The task is to find, among 12 nitrogen-doped crystals, a crystal with a substitution energy of 3.2 eV, to within 0.2 eV. Each candidate is calculated separately with SevenNet-l3i5+D3(BJ) in SevenNet 0.13.0. The following table gives the change in volume per atom of the candidates, taken from earlier calculations.

| candidate | crystal structure | defect | change in volume (%) |
|---|---|---|---|
| SiC | P6_3mc | N-doped, cell of 32 atoms | -0.292 |
| SnSiO4 | Cmmm | N-doped, cell of 24 atoms | 0.169 |
| PbO2 | P4_2/mnm | N-doped, cell of 24 atoms | 1.207 |
| BaTiO3 | R3m | N-doped, cell of 35 atoms | 0.085 |
| CdO | P4_2/mnm | N-doped, cell of 32 atoms | -0.116 |
| Ta2O5 | C2/m | N-doped, cell of 28 atoms | 2.213 |
| Sb2O5 | Cmcm | N-doped, cell of 42 atoms | 0.286 |
| Sr2ZrHfO6 | I4/m | N-doped, cell of 30 atoms | 0.721 |
| Si2SnC3 | Imm2 | N-doped, cell of 30 atoms | -0.802 |
| Sn2Se3S | P3m1 | N-doped, cell of 24 atoms | -4.673 |
| PtSn2S6 | P-3m1 | N-doped, cell of 36 atoms | -0.939 |
| MgZnGe2O6 | R3 | N-doped, cell of 40 atoms | 0.662 |

Within nitrogen-doped crystals, earlier results show that the substitution energy is mostly higher when the change in volume per atom is larger. Candidates are chosen with this in mind.

Starting with N-doped PbO2, we get 4.2 eV. Since the value is above the target, the next choice is N-doped Sb2O5, whose change in volume per atom is smaller at 0.286 %. The result is 3.8 eV. Drawing a straight line through the last two results gives a change in volume per atom of about -1.095 % for the target. Next, then, is N-doped PtSn2S6 (-0.939 %), with 3.1 eV. This crystal is the one that was looked for, and the search ends.